# Dependence of the lattice parameter c of Zn4Cd2Te3S3 (Cm) on the share of Te replaced by Se

At what share of Te replaced by Se does the lattice parameter c of Zn4Cd2Te3S3 (Cm) come to 11.519 Å, within 0.020 Å? To find out, calculations were run with r2SCAN in the unnamed plane-wave code. Calculations are available only at the settings 0, 33.3, 66.7 and 100 %.

The search begins at 33.3 %, where the result is 11.697 Å. The first result exceeds the target. To learn which way the value changes, a second run is made at 66.7 %, and it yields 11.531 Å. This is close enough to the target of 11.519 Å, and the search stops.